Finding the strain along [0001] under uniaxial stress that gives Al2GaP3 (P3m1) a wanted mean nearest-neighbour distance

We want the mean nearest-neighbour distance of Al2GaP3 (P3m1) to come to 2.3774 Å, within 0.0004 Å, by changing the strain along [0001] under uniaxial stress. Calculations with PBEsol in CP2K 2026.2 show when it does. Only the settings 0, +1, +2 and +3 % are available for runs.

At +3 %, the first result is 2.3827 Å. The current value is too high. Since stretching a crystal usually moves its atoms apart, we choose +2 %, and the result is 2.3806 Å. That step went the right way but not far enough, so we go on to +1 %. It gives 2.3774 Å. That is close enough to 2.3774 Å, so we stop.